Adjusting pressure to reach a set volume per atom for Zn2Al3InO8 (R-3m)

The pressure is sought at which Zn2Al3InO8 (R-3m) has a volume per atom of 10.428 Å³ (tolerance 0.030 Å³). Runs are done with PBE in SIESTA. Only 0, 4, 8 and 12 GPa are available as settings for the runs.

The first run, at 0 GPa, gives 10.694 Å³.

Status: the value is too high. It is known that pressure lowers the volume per atom. Setting 4 GPa lies on the side this indicates, and its result is 10.443 Å³.

This agrees with the target within tolerance, which ends the search.